This search looks through 14 crystals of space group I4/mmm for a maximum zone-centre phonon frequency without LO shift of 211.03 cm⁻¹, within 20.00 cm⁻¹. I ran PET-OMat-S calculations in UPET for one candidate after another. Earlier calculations provide the volume per atom for all candidates. I list them here.

\begin{tabular}{lr}
\hline
candidate & volume per atom (Å³) \\
\hline
Ga2Fe9Ge & 11.8 \\
ZrMo2CN2 & 11.0 \\
TaRe2 & 16.0 \\
Li2PdH4 & 9.3 \\
AlCu3Pt4 & 13.9 \\
CuSn4 & 24.5 \\
MnFe3Pt4 & 14.2 \\
Hf2VC3 & 11.5 \\
Al2InN3 & 10.2 \\
Mn2CoNi12Pd & 11.4 \\
Ru8W & 14.1 \\
SrIn2Si2 & 25.1 \\
FeCo2Ni2 & 11.0 \\
Al7CuRu8 & 13.5 \\
\hline
\end{tabular}

For crystals of space group I4/mmm, earlier results show that a larger volume per atom mostly goes with a lower maximum zone-centre phonon frequency without LO shift, and I choose the next candidate on that basis. Starting candidate: ZrMo2CN2, result 689.37 cm⁻¹. The result is above the target. Next came TaRe2, with a larger volume per atom of 16.0 Å³, which gave 194.34 cm⁻¹. With this result inside the tolerance, I have found the crystal, after two runs.